To find at which biaxial strain in the (0001) plane the mean nearest-neighbour distance of WTeSe (P3m1) comes to 2.6137 Å, within 0.0010 Å, we ran calculations with PBE+rVV10L in VASP. The available settings are limited to -3.6, -2.4, -1.2 and 0 %, and no runs are possible between or beyond them.

The search begins at −3.6 %. The result is 2.6077 Å. So far the result is too low. It is known that stretching a crystal usually moves its atoms apart, and this points to −2.4 % as the next setting. That run gives 2.6135 Å. This is within the tolerance, so the search ends here after two runs.